# A chosen minimum direct gap sought among crystals of space group P2/m

It was to be found which of 12 crystals of space group P2/m reaches a minimum direct gap of 0.4 eV, within 0.1 eV. For this, the candidates were calculated one at a time with LAK, using VASP. Structural relaxation had been carried out beforehand with r2SCAN.

Below, each candidate is given with its mean atomic mass, which was known in advance.

```
candidate    mean atomic mass (u)
Hf3GeO8                     61.34
Y2Sc2AlInN6                 41.13
SiSn3O8                     42.68
SiGe3O8                     31.16
TaNbO5                      50.55
Y6ScGaN8                    47.51
Mg4ZrSnO8                   31.08
Hf3TiO8                     59.28
PtSnS4                      73.67
PtSnO4                      62.96
Nb2O5                       37.97
Y3Sc2AlN6                   38.97
```

For crystals of space group P2/m, a higher mean atomic mass has been found in earlier results to go mostly with a smaller minimum direct gap. The choice was guided by this.

The search was started with Y3Sc2AlN6, which gave 0.9 eV. To bring the result down, Y2Sc2AlInN6 was taken next, as its mean atomic mass of 41.13 u is higher. It gave 1.5 eV. Against the rule of thumb, Y2Sc2AlInN6 took the result further from the target. Evidently the mean atomic mass is not the only thing that matters, and the search went on. To bring the result down, TaNbO5 was taken next, as its mean atomic mass of 50.55 u is higher. It gave 2.4 eV. For TaNbO5, the result went the wrong way, which shows that the mean atomic mass does not decide everything. The search was continued from there. To bring the result down, PtSnS4 was taken next, as its mean atomic mass of 73.67 u is higher. It gave 0.3 eV. This lies within the tolerance, and the search was stopped after four runs, with this crystal as the result.